Task: find which of 13 films with (10-11) faces has a surface energy of 0.262 J/m² within 0.050 J/m², calculating the surface energy with PBE in VASP for one candidate at a time.

Each candidate's mean nearest-neighbour distance, taken from earlier calculations, is listed below.

```
candidate	crystal structure	film	mean nearest-neighbour distance (Å)
In2Sb3(10-11)	P-3m1	7.1 Å	2.9548
AlCu(10-11)	R-3m	9.6 Å	2.4885
K3P(10-11)	P6_3/mmc	8.9 Å	3.3315
Ga2O3(10-11)	R-3c	4.2 Å	1.8203
MgAl2C2(10-11)	P-3m1	7.9 Å	2.0843
AlGaO3(10-11)	R-3	4.1 Å	1.8507
Al4C3(10-11)	R-3m	11.5 Å	1.9635
Pt3Te4(10-11)	R-3m	6.9 Å	2.6202
AlAg(10-11)	R-3m	10.2 Å	2.7096
LiNbO3(10-11)	R-3	4.3 Å	1.8648
MgAl4(10-11)	R-3m	7.6 Å	2.7506
Al4Ni(10-11)	R-3m	4.9 Å	2.4779
LaAl2Pb2(10-11)	P-3m1	3.6 Å	2.9552
```

Guide: for films with (10-11) faces, earlier results show a lower surface energy mostly where the mean nearest-neighbour distance is larger. Start with LiNbO3(10-11): 0.681 J/m². Too high, hence Al4Ni(10-11), with mean nearest-neighbour distance 2.4779 Å, which is larger. It gives 1.088 J/m². Al4Ni(10-11) moves away from the target, so mean nearest-neighbour distance is not the only factor. Continuing. To come down, the search turns to a larger mean nearest-neighbour distance: K3P(10-11) (mean nearest-neighbour distance 3.3315 Å) yields 0.232 J/m². The result meets 0.262 J/m² within the tolerance, and this crystal is the one looked for.